# A crystal with a chosen elastic constant C13 among crystals that contain carbon

Among 11 crystals that contain carbon, we search for an elastic constant C13 of 48.9 GPa, with a tolerance of 5.0 GPa. The elastic constant C13 is calculated for one candidate after another, with PET-OMAD-S in UPET 0.3.1.

Below is the formation energy of each candidate. These numbers are from earlier calculations.

<table>
<tr><th>candidate</th><th>structure</th><th>formation energy (eV/atom)</th></tr>
<tr><td>TaGaC2</td><td>P6_3mc</td><td>0.320</td></tr>
<tr><td>TiNb4AlC2</td><td>P-6m2</td><td>−0.465</td></tr>
<tr><td>Si2Ge3Sn2C</td><td>R3m</td><td>0.259</td></tr>
<tr><td>HfTa4WC6</td><td>P3m1</td><td>−0.617</td></tr>
<tr><td>LiAlC</td><td>P6_3/mmc</td><td>0.084</td></tr>
<tr><td>HfSiC2</td><td>P-4m2</td><td>0.010</td></tr>
<tr><td>ZrHfAl4C5</td><td>R3m</td><td>−0.413</td></tr>
<tr><td>Si4Ge3Sn2C3</td><td>P3m1</td><td>0.399</td></tr>
<tr><td>Ge7C</td><td>P3m1</td><td>0.319</td></tr>
<tr><td>Si6GeC7</td><td>R3m</td><td>−0.171</td></tr>
<tr><td>TaNbWC3</td><td>I4mm</td><td>−0.369</td></tr>
</table>

The choice was guided by earlier results for crystals that contain carbon. In that group, those with a higher formation energy mostly have a lower elastic constant C13. Our first candidate is ZrHfAl4C5, with a calculated elastic constant C13 of 85.2 GPa. The result is above the target. The next candidate should have a higher formation energy. We choose Si6GeC7, at −0.171 eV/atom. It gives 58.9 GPa. A linear estimate from the last two results gives a formation energy of about −0.079 eV/atom. HfSiC2 is the closest of the remaining candidates, with 0.010 eV/atom. It gives 121.0 GPa. With HfSiC2, we got further from the target. This does not fit the rule of thumb. The formation energy is only part of the story. The search continues. Since the result is too high, we look for a higher formation energy. TaGaC2 has 0.320 eV/atom. Its result is 99.4 GPa. That value is too high. We move to a higher formation energy and take Si4Ge3Sn2C3, whose formation energy is 0.399 eV/atom. The result is 52.3 GPa. This result is within the tolerance, so the search is over. This is the crystal we wanted.